The aim here is to find the biaxial strain in the (0001) plane at which W2Si (P-31m) has an in-plane stress of -1.1 GPa, within 0.2 GPa, using PBEsol calculations in GPAW. Runs are possible at -2, -1, +1 and +2 % and at no other setting.

Starting at +2 % gives a value of 2.4 GPa.

Because more stretching needs more tensile stress and the current value is too high, the workflow selects +1 % as the next setting. It returns 1.1 GPa.

A linear estimate from the last two results puts the target at roughly -0.7 %, so the next run is at -1 %. It gives -1.0 GPa.

As this falls within the tolerance, the search is complete after three runs.